We wish to know the biaxial strain in the (100) plane at which the mean nearest-neighbour distance of SrSnO3 (Imma) comes to 2.170 Å, give or take 0.003 Å. Calculations with PBEsol, carried out in VASP, will settle the question. It should be borne in mind that the computations are limited to -2, -1, 0, +1 and +2 %.

We begin at 0 % and obtain 2.147 Å. Our value is too low at this stage. Since stretching a crystal usually moves its atoms apart, the next setting to try is +2 %, and it gives 2.171 Å. That result is close enough to the target of 2.170 Å, and the search ends after two runs.